**Finding the biaxial strain in the (001) plane that gives RuSi (CsCl type) a chosen in-plane stress**

Target: an in-plane stress of −6.224 GPa ± 1.000 GPa for RuSi (CsCl type). Setting varied: biaxial strain in the (001) plane. Method: PET-OMat-S, run in UPET. Only the settings -2, -1, +1 and +2 % are available for runs.

First run: +2 %, giving 10.329 GPa. The result so far is too high. As more stretching needs more tensile stress, the search moves to +1 %, which yields 5.333 GPa. A linear estimate from the last two runs gives about −1.3 %. The next run uses the nearest setting, −1 %, and gives −5.713 GPa. This lies within the tolerance of the target, so no further run is needed. Total: three runs.

The runs above, listed in the order in which they were carried out:

| strain (%) | in-plane stress (GPa) |
|---|---|
| 2 | 10.329 |
| 1 | 5.333 |
| −1 | −5.713 |